Question: at what strain along [010] under uniaxial stress does the density of FeCo3Ni3Pt (Pmm2) reach 10.71 g/cm³, within 0.01 g/cm³? I answered this with MACE-MPA-0 calculations in MACE 0.3.16. There are no runs outside -2.4, -1.2, 0, +1.2 and +2.4 %, so intermediate settings cannot be checked.

First run, at 0 %: 10.58 g/cm³. The value so far is too low. Since stretching a crystal usually lowers its density, the next setting to try is −1.2 %, which gives 10.65 g/cm³.

A straight line through the last two runs hits the target at about −2.2 %. The nearest available setting is −2.4 %, which gives 10.71 g/cm³. That is close enough to 10.71 g/cm³ to be within the tolerance, so no further runs are needed.

Below is the complete record of runs, in chronological order.

```
strain (%)  density (g/cm³)
0                     10.58
−1.2                  10.65
−2.4                  10.71
```